Matching a required band gap within crystals of three elements

The task is to find which of 12 crystals of three elements has a band gap of 13.27 eV, within 0.20 eV. We calculate the band gap one candidate at a time with GLLB-SC in GPAW 26.7.0. A prior PBEsol relaxation fixes the structures used here. The following table gives the mean atomic mass of every candidate.

| candidate | structure | mean atomic mass (u) |
|---|---|---|
| Sc2InN3 | C2/m | 41.13 |
| Hf3TiO8 | Immm | 59.28 |
| Si5SnC6 | Cm | 27.60 |
| MgCd5S6 | P3m1 | 64.89 |
| Li8PtO6 | R-3 | 23.11 |
| Si5GeN8 | R-3m | 23.22 |
| GaAl3N4 | P3m1 | 25.84 |
| MgZnO2 | R3m | 30.42 |
| CaCO3 | Pnma | 20.02 |
| AlGa7N8 | P3m1 | 39.19 |
| NaHF2 | R-3m | 15.50 |
| Tl2ICl | Amm2 | 142.78 |

The choice draws on earlier results for crystals of three elements: where the mean atomic mass is higher, the band gap is mostly smaller.

We start with Hf3TiO8, which gives 4.83 eV. Too low. The next choice is NaHF2, with a lower mean atomic mass of 15.50 u, and it returns 13.26 eV. This crystal meets the target of 13.27 eV, so the search ends after two runs.